Using VASP 6.6.1 with r2SCAN, we search for the biaxial strain in the (001) plane at which Mg3Zn2Cd3O8 (Pmm2) reaches a mean nearest-neighbour distance of 2.0932 Å, within 0.0030 Å. Calculations are available only at the following settings: -3, -1.5, 0, +1.5 and +3 %.

Our starting point is 0 %, which gives 2.1252 Å.

The value so far is too high. Since stretching a crystal usually moves its atoms apart, the next setting should lie on the side this indicates, so we try -3 %. It gives 2.0933 Å. The result lies within the tolerance, so no further runs are needed.